The aim is to find, among 12 sheets that contain selenium, a crystal whose minimum direct gap comes to 1.964 eV within 0.030 eV. The minimum direct gap of one candidate at a time is calculated with r2SCAN+D4 in the unnamed code. Values of the mean nearest-neighbour distance for all candidates, taken from earlier calculations, appear in the following table.

\begin{tabular}{lrr}
\hline
candidate & form & mean nearest-neighbour distance (Å) \\
\hline
MgSbSe3 & 3 layers & 2.5461 \\
In2SeS & 2 layers & 2.5844 \\
Ga3InSe4 & 2 layers & 2.4740 \\
In4TeSeS2 & single layer & 2.5838 \\
In6Te2Se3S & 2 layers & 2.6436 \\
Ga4TeSeS2 & single layer & 2.3919 \\
GaInSe2 & 3 layers & 2.5558 \\
AlIn3Se4 & 4 layers & 2.5429 \\
GaSe & 2 layers & 2.4443 \\
InSe & 3 layers & 2.6662 \\
Bi4SeS5 & 2 layers & 2.7781 \\
In2TeSe & single layer & 2.7422 \\
\hline
\end{tabular}

The choice of candidates followed a trend seen in earlier results for sheets that contain selenium, where a larger mean nearest-neighbour distance mostly comes with a smaller minimum direct gap.

Calculating In6Te2Se3S first yields a minimum direct gap of 1.466 eV. The result is too low. A crystal with a smaller mean nearest-neighbour distance is chosen next, namely Ga3InSe4, with 2.4740 Å, and the calculation gives 1.819 eV. A linear estimate from the last two results suggests a mean nearest-neighbour distance of about 2.4043 Å. Among the crystals not yet calculated, Ga4TeSeS2 is the closest, at 2.3919 Å, and its result is 1.971 eV. That result matches the target of 1.964 eV, so this crystal is the one that was sought.